Selecting from crystals of 5 elements by band gap

We search among 14 crystals of 5 elements for one with a band gap of 1.855 eV within 0.070 eV, computing one candidate at a time with PW91 in GPAW 26.7.0. We take the crystal structures as relaxed with r2SCAN and do not relax them again.

The following table gives the known mean atomic mass of each candidate:

```
candidate        structure  mean atomic mass (u)
AlGaInBP4               Pm                    43
Zr3Si4SnS2O14           Pm                    33
AlGa3In2Sb5As           Cm                    96
MgZn3Cd4Te5Se3          Pm                    97
AlGa3In2Sb2As4          Cm                    84
Bi2Sb2Te4SeS            Cm                   128
KCdCO3F              P-6m2                    33
Mg3ZnCd4Te5Se3          Pm                    91
Mg2In2CdSiO8            Cm                    39
ZrSi2SnSO7              Cm                    34
Zn4Cd2Te2SeS3           Cm                    76
Zn4SiGeSn2N8            P1                    44
AlGa3In2Sb3As3          Cm                    88
Mg2Zn2Cd4Te5Se3         Pm                    94
```

Among crystals of 5 elements, a higher mean atomic mass has mostly gone together with a smaller band gap in earlier results, and the search makes use of this.

We begin with KCdCO3F and find 1.994 eV.

Too high. Next comes AlGaInBP4, with a higher mean atomic mass of 43 u. We obtain 0.748 eV.

The last two results define a line that meets the target at a mean atomic mass of roughly 34 u. We choose ZrSi2SnSO7, with 34 u, and get 1.821 eV.

With its value inside the tolerance around the target of 1.855 eV, this crystal completes the search after three runs.